We searched 12 crystals that contain phosphorus for a transverse speed of sound of 2.32 km/s within 0.10 km/s, running PET-MAD-S 1.6 in UPET 0.3.1 on one candidate at a time.

The known mean atomic mass of all candidates is given below.

| candidate | structure | mean atomic mass (u) |
|---|---|---|
| BaCu2AsP | I4mm | 74.06 |
| AlB3AsP3 | P3m1 | 28.41 |
| Al2InAsP4 | P3m1 | 45.95 |
| VWPC | R3m | 69.44 |
| Al2Ga2SbAsP2 | Pm | 56.51 |
| Hg2GeSnSb3P | P1 | 123.60 |
| Al8Sb4AsP3 | I-4m2 | 54.42 |
| Al2GaP2N | P3m1 | 33.27 |
| Al2PN | Pmc2_1 | 24.74 |
| BeSnP2 | I-42d | 47.42 |
| Ga7AsP6 | Cm | 53.49 |
| Al5In2Sb3AsP3 | Cm | 64.12 |

The choice was guided by earlier results for crystals that contain phosphorus: a higher mean atomic mass mostly went with a lower transverse speed of sound.

For the first candidate, Al2GaP2N, the transverse speed of sound came out as 4.19 km/s. The value exceeded the target, so we moved to a higher mean atomic mass and took BaCu2AsP (74.06 u), which gave 2.19 km/s. The linear estimate pointed to a mean atomic mass of about 71.41 u. Among the remaining candidates, VWPC was nearest with 69.44 u, and it gave 3.31 km/s. The results from three runs and the search rule narrowed the mean atomic mass of the wanted crystal to between 69.44 u and 74.06 u. No untried candidate fell inside those bounds, so the search ended without a find. The closest value obtained was 2.19 km/s, for BaCu2AsP.